Candidates: 14 crystals of space group R3m. Target volume per atom 14.29 Å³ ± 0.50 Å³. One calculation per candidate, PBE, VASP. Listed below: candidates and mean atomic mass (known beforehand).

```
candidate   mean atomic mass (u)
Al2Ga3As4P                  59.4
ZnGeAs2                     72.0
Ga3InSbP3                   67.3
CaZnFe4O8                   32.6
In7As5P2                    88.6
Sc3InBN5                    33.1
Ca2MgCo9                    52.9
Lu2ScInN4                   70.7
NbVPC                       46.7
NaLiBrCl                    36.3
NiPtRu2Si8                  56.7
Zn3AlGaO6                   35.3
SrSnS3                      60.5
HfTiPb2O6                   73.7
```

The choice of candidates relies on earlier results for crystals of space group R3m, in which a higher mean atomic mass has mostly come with a larger volume per atom. Run 1, Sc3InBN5: volume per atom 10.63 Å³. Below target, so higher mean atomic mass next: NbVPC, mean atomic mass 46.7 u, gives 12.62 Å³. Linear estimate puts the mean atomic mass at about 58.1 u, so Al2Ga3As4P (59.4 u) is next. It gives 23.08 Å³. A line through the last two points gives mean atomic mass near 48.7 u. Ca2MgCo9, at 52.9 u, is nearest. Result 14.19 Å³. This crystal fits. No further candidates checked.